The strain along [111] under uniaxial stress that gives MgO (rock salt) a chosen maximum zone-centre phonon frequency without LO shift

For MgO (rock salt), the maximum zone-centre phonon frequency without LO shift depends on strain along [111] under uniaxial stress. The aim is a value of 372 cm⁻¹, within 1 cm⁻¹. The calculations are done with PBEsol in VASP. The settings at which a calculation may be performed are restricted to 0, +1, +2 and +3 %.

A first calculation at +2 % gives 380 cm⁻¹.

The value is too high. With one run, the direction is open. A second run at +1 % yields 387 cm⁻¹.

Draw a straight line through the last two results. It meets the target near +3.1 %. The closest setting is +3 %, which gives 373 cm⁻¹.

This result is within the tolerance. In total the search used three runs.